Among 10 crystals of space group P1, which one has a Young's modulus of 49.1 GPa, to within 5.0 GPa? Each candidate is calculated in turn with SevenNet-0, using SevenNet 0.13.0.

The table below lists the formation energy of every candidate, taken from earlier calculations.

| candidate | formation energy (eV/atom) |
|---|---|
| Si2GeSn3Se12 | -0.30 |
| ZnCd2HgS4 | -0.54 |
| Ga2CuAgTeSe3 | -0.42 |
| SiGe3N4O2 | -0.87 |
| Al2In4SbAs4P | -0.29 |
| Ge3Se4O2 | -0.61 |
| ZrHf2Si3O12 | -3.05 |
| Al10GaInP6N6 | -0.62 |
| Mg4Si2GeSnN8 | -0.84 |
| Nb4As3P | -0.69 |

To guide the choice, we rely on earlier results for crystals of space group P1: where the formation energy is higher, the Young's modulus is mostly lower.

1. For Al10GaInP6N6, the first candidate, the calculated Young's modulus is 96.0 GPa.
2. Too high. A higher formation energy should help, so Al2In4SbAs4P is next, with a formation energy of -0.29 eV/atom. It gives 53.1 GPa.

This is the crystal we were looking for, so the search stops here.